To find a band gap of 3.03 eV, within 0.20 eV, among 11 crystals that contain potassium, we evaluate the candidates one at a time with PBE in Quantum ESPRESSO.

For each candidate, earlier calculations already provide the formation energy. The following table summarises these values.

\begin{tabular}{lrr}
\hline
candidate & structure & formation energy (eV/atom) \\
\hline
K4TaSbO6 & P3 & -1.853 \\
K3AgSe2O8 & P-3m1 & -1.155 \\
KAgSiF6 & F-43m & -2.647 \\
KBaI3 & R-3 & -1.807 \\
KAsO2 & R-3m & -1.021 \\
KHf2AlS5O & Amm2 & -1.509 \\
K2TlAuI6 & P4/mmm & -0.789 \\
KCuPbN2 & P-4m2 & 0.751 \\
KTaO3 & R-3 & -2.649 \\
K3Au3Sb2 & R-3m & -0.466 \\
KLaZr2O6 & P4/mmm & -3.192 \\
\hline
\end{tabular}

The choice follows a trend from earlier results for crystals that contain potassium: those with a higher formation energy mostly have a smaller band gap.

1. For the first candidate, KCuPbN2, the calculation gives 0.00 eV.
2. The value lies below the target, and KHf2AlS5O, with a lower formation energy of −1.509 eV/atom, comes next. The calculation yields 1.08 eV.
3. That is too low, so the next candidate has a lower formation energy: KTaO3, at −2.649 eV/atom. It gives 4.52 eV.
4. A linear estimate calls for a formation energy of about −2.155 eV/atom. The nearest candidate still untried is K4TaSbO6, at −1.853 eV/atom, and its result is 3.05 eV.

This crystal is the one the search looks for, so the search ends.